Matching a wanted minimum direct gap within crystals of space group R3

There are 8 candidates, all crystals of space group R3. The goal is a minimum direct gap of 0.847 eV, with a tolerance of 0.200 eV. Calculations use GFN1-xTB in tblite, one crystal at a time.

The mean atomic mass of all candidates is already at hand:

```
candidate  mean atomic mass (u)
Si5SnC6                      28
AlB5N6                       14
Cu5AuCl6                     61
ZrSi5C6                      25
B6PN5                        14
Ag5AuCl6                     79
TiSi5C6                      22
Si6Ge7Sn                     57
```

Earlier results for crystals of space group R3 show a trend. Those with a higher mean atomic mass mostly have a smaller minimum direct gap. This guides the choice. First up: TiSi5C6, with a calculated minimum direct gap of 1.071 eV. The result exceeds the target. So the search moves to a higher mean atomic mass, picking ZrSi5C6 (25 u). The result is 1.400 eV. Against expectation, ZrSi5C6 moved the result away from the target. The mean atomic mass does not explain everything. As the result lies above the target, the next choice is Si6Ge7Sn, with a higher mean atomic mass of 57 u. It gives 0.959 eV. The result matches 0.847 eV. This crystal is the answer.